Among 12 crystals of space group P31m that contain sulfur, I'm looking for one whose band gap comes to 2.3 eV, within 0.1 eV. Method: r2SCAN in VASP, one candidate per run. Earlier calculations give the volume per atom of every candidate, listed below.

| candidate | volume per atom (Å³) |
|---|---|
| MgCd5S6 | 24.952 |
| Zn6TeS5 | 20.901 |
| Mg5Cd6HgTe6S6 | 29.345 |
| ZnHg8Te6S3 | 31.518 |
| Cd12Te2SeS9 | 27.220 |
| Cd6TeS5 | 26.905 |
| Zn6Te5S | 26.911 |
| Zn3SiGe2C3S3 | 14.748 |
| MgZn3Cd2S6 | 21.930 |
| Hg6TeS5 | 27.601 |
| MgCd6Hg5Te6S6 | 30.232 |
| Zn6Cd6TeSe2S9 | 23.706 |

For crystals of space group P31m that contain sulfur, previous results show the band gap is mostly smaller where the volume per atom is larger. We use this to pick the next candidate. Starting with Mg5Cd6HgTe6S6, the calculated band gap is 0.9 eV. That's too low, so next is a crystal with a smaller volume per atom: MgZn3Cd2S6, at 21.930 Å³. It gives 2.3 eV. That is the one. Finished after two runs.